At which biaxial strain in the (100) plane does the in-plane stress of Pd2SiGe (Pmn2_1) come to 0.91 GPa, within 0.20 GPa? I tried to answer this with PET-OMat-S calculations in UPET. Only the following settings could be computed: -2, -1, +1 and +2 %.

At -2 %, the result is -1.90 GPa. So far the value was too low. It is well established that more stretching needs more tensile stress, so the next setting to try was -1 %, and it gave -0.96 GPa.

A straight line through the last two runs reaches the target at about +1.0 %. The nearest setting available is +1 %, and it gives 0.89 GPa. This falls within the tolerance, and I stopped there.